Among 9 crystals that contain lanthanum, one with an elastic constant C33 of 81.47 GPa within 10.00 GPa is sought. Each candidate is calculated separately using SevenNet-l3i5 in SevenNet. From earlier calculations, the mean nearest-neighbour distance of each candidate is known. The values are given in the following table.

```
candidate   structure  mean nearest-neighbour distance (Å)
LaSiB12        P4/mmm                                 1.86
KLaTa2O6       P4/mmm                                 2.19
LaTiBiO6         P312                                 2.06
LaScTiAlO6         R3                                 2.00
LaYSc2O6         P3m1                                 2.19
La2HSeSF        P-6m2                                 2.63
La2ScAlO6          R3                                 2.07
LaAl2Ga2        P-3m1                                 2.72
LaYAl2O6       P4/mmm                                 2.04
```

The choice was guided by earlier results for crystals that contain lanthanum, in which a larger mean nearest-neighbour distance mostly comes with a lower elastic constant C33.

La2HSeSF is calculated first. Its elastic constant C33 is 102.48 GPa. Too high a value calls for a larger mean nearest-neighbour distance. The next candidate, LaAl2Ga2 with 2.72 Å, gives 86.82 GPa. This crystal is therefore the one that was looked for.